How we picked a crystal by its maximum zone-centre phonon frequency without LO shift from crystals of space group R3m

The search ran over 13 crystals of space group R3m, looking for a maximum zone-centre phonon frequency without LO shift of 378 cm⁻¹ within 20 cm⁻¹. Candidates were calculated one after another with PET-MAD-S 1.6 in UPET 0.3.1.

What we knew going in was the mean atomic mass of each candidate, shown below.

| candidate | mean atomic mass (u) |
|---|---|
| Be3Cd4Te6Se | 94.4 |
| Al7P3N4 | 24.1 |
| GaBSbAs | 69.3 |
| AlIn4As5 | 86.1 |
| GeSnPb2 | 151.4 |
| HfNb4C2N3 | 61.6 |
| VGe2Sb | 79.5 |
| ZrSiGe2 | 66.1 |
| Y2Sc4InN7 | 40.8 |
| NbRe3Te4S4 | 107.5 |
| Ga6BSb7 | 91.5 |
| Y2ScInN4 | 49.2 |
| Al2In3Sb4N | 89.9 |

Earlier work on crystals of space group R3m had shown that a higher mean atomic mass mostly meant a lower maximum zone-centre phonon frequency without LO shift, so we chose accordingly.

The first candidate was Be3Cd4Te6Se, and its maximum zone-centre phonon frequency without LO shift came out as 480 cm⁻¹.

That was too high, so the next crystal had a higher mean atomic mass. It was NbRe3Te4S4, with 107.5 u, and it gave 387 cm⁻¹.

That result met the target, and we were done after two runs.